The task here is to find the strain along [0001] under uniaxial stress that brings the maximum zone-centre phonon frequency without LO shift of AlGaPN (P3m1) to 507.14 cm⁻¹, with a tolerance of 1.00 cm⁻¹. The answer comes from calculations with PET-OMat-S using UPET 0.3.1. Calculations are available only at the following settings: 0, +1, +2 and +3 %.

Our starting point is 0 %, which gives 522.61 cm⁻¹. Since the first run already sat at one end of the range of settings and its value was too high, the remaining candidates all lie on one side of it. Of these, +1 % comes next, and it gives 515.31 cm⁻¹. A linear estimate from the last two runs puts the target at about +2.1 %. The nearest setting we can use is +2 %, and it gives 507.67 cm⁻¹. This lies close enough to the target, and we stop here.